Target for this search: a lattice parameter c of 28.3968 Å for Ba3Sn2Te7 (I4/mmm), within 0.0200 Å, set by choosing the pressure. The runs are done with r2SCAN in the unnamed code. Runs are possible only at the following settings: 0, 0.5, 1 and 2 GPa.

Starting at 1 GPa, the calculation gives 28.2298 Å. The value so far is too low. Because pressure usually shortens the lattice parameters, the next run uses 0 GPa, which gives 28.4378 Å.

With the target between the values at 0 GPa and 1 GPa, a run at 0.5 GPa follows, giving 28.3288 Å. The search ends without a setting that meets the tolerance. Results for the neighbouring settings 0 GPa and 0.5 GPa bracket 28.3968 Å, yet both miss it. Closest is 0 GPa, with 28.4378 Å, and linear interpolation places the target near 0.19 GPa.